For Co2PtIr (I-4m2), the mean nearest-neighbour distance depends on the biaxial strain in the (100) plane. We look for the setting that gives 2.6015 Å, within 0.0008 Å, using SevenNet-0 in SevenNet. Runs can only be made at -1, -0.5, 0, +0.5 and +1 %.

The search begins at 0 %, and this run gives 2.6083 Å. Too high. Since one run gives no direction, the next run is at -0.5 %, and it yields 2.6128 Å. That step took us away from the target. We turn around and try +0.5 %, obtaining 2.6040 Å. Drawing a straight line through the last two results, we expect the target near +0.78 %. We run at +1 %, the closest setting available, and obtain 2.6001 Å. No setting gives a result within the tolerance. The target, 2.6015 Å, lies between the results for the neighbours +0.5 % and +1 %. The closer of these is +1 %, at 2.6001 Å. If we interpolate linearly, the target would be reached at about +0.82 %.